We want to find the biaxial strain in the (001) plane that brings the in-plane stress of ZrPtSi2 (Pmn2_1) to −7.629 GPa, give or take 0.900 GPa, using LDA in SIESTA 5.4.2. Runs can be done at -3, -1.5, +1.5 and +3 %, but not at any setting in between or beyond.

The first run, at +3 %, gives 8.429 GPa.

The value we have is too high, and we know that more stretching needs more tensile stress. That points us to −1.5 %. This run gives −4.810 GPa.

Drawing a straight line through the last two points puts the target near −2.5 %, so we run at −3 %, the closest setting available, and get −9.435 GPa.

Between −3 % and −1.5 %, two neighbouring settings, the result crosses the target of −7.629 GPa, yet neither result is close enough to count. The best we can offer is −3 %, which gives −9.435 GPa. Linear interpolation places the target near −2.4 %.

The table below lists every run described above, in the order in which they were made.

| strain (%) | in-plane stress (GPa) |
|---|---|
| 3 | 8.429 |
| −1.5 | −4.810 |
| −3 | −9.435 |